## Selecting from films that contain germanium by work function

Which of 14 films that contain germanium has a work function of 4.416 eV within 0.030 eV? Work function is calculated one candidate at a time with PBE in GPAW 26.7.0. Below are the mean nearest-neighbour distances of all candidates, as calculated earlier.

```
candidate,crystal structure,film,mean nearest-neighbour distance (Å)
Co2SiGe(100),P2_1,13.6 Å,2.341
BeGeAs2(11-20),R3m,5.8 Å,2.297
PdPtSiGe(010),Pmc2_1,18.5 Å,2.446
YAuGe(11-20),P6_3mc,6.7 Å,2.776
Pt2SiGe(100),Pmma,7.5 Å,2.479
HfPtGe2(100),Pmn2_1,3.9 Å,2.557
TiPtSiGe(010),Pmc2_1,19.6 Å,2.511
Ta2W5Si5Ge3(110),–,"12 Å, Ta at the surface",2.585
GeC(11-20),R-3m,9.8 Å,1.740
Ti4GaSi2Ge(010),–,"10 Å, Ge at the surface",2.534
WMoSi2Ge2(010),Amm2,4.6 Å,2.550
W2MoSi3Ge3(010),Cm,7.0 Å,2.563
ZrNiGe2(100),Pmn2_1,7.9 Å,2.500
CoPtGe2(100),Pmn2_1,7.2 Å,2.377
```

For films that contain germanium, earlier results link a larger mean nearest-neighbour distance mostly to a smaller work function. The choice of candidates follows this.

Pt2SiGe(100) first. Its work function comes out as 4.914 eV.

Above the target, so a larger mean nearest-neighbour distance is tried next. Ta2W5Si5Ge3(110), at 2.585 Å, gives 4.400 eV.

Close enough to 4.416 eV, so this is the crystal sought.